The aim is to find, among 10 crystals of space group Pm-3m, one with a transverse speed of sound of 2.07 km/s, give or take 0.08 km/s. Candidates are calculated one by one with PBEsol in Quantum ESPRESSO. Here is the mean nearest-neighbour distance for each candidate, taken from earlier calculations.

| candidate | mean nearest-neighbour distance (Å) |
|---|---|
| K3AuO | 2.803 |
| NbSi3N4 | 2.140 |
| Mn3InC | 2.089 |
| CsNa3I4 | 3.450 |
| K4H3F | 2.737 |
| K4H3Br | 3.016 |
| CsK3H4 | 2.905 |
| Li4I3Cl | 2.875 |
| K4H3Cl | 2.934 |
| Ca4Se3O | 2.838 |

The choice is guided by a trend seen earlier for crystals of space group Pm-3m: those with a larger mean nearest-neighbour distance tend to have a lower transverse speed of sound.

Candidate one is Mn3InC, and it gives 3.74 km/s. Above target. Next is Li4I3Cl, chosen for its larger mean nearest-neighbour distance (2.875 Å), and it gives 2.01 km/s. That matches 2.07 km/s closely enough, so this crystal is the one.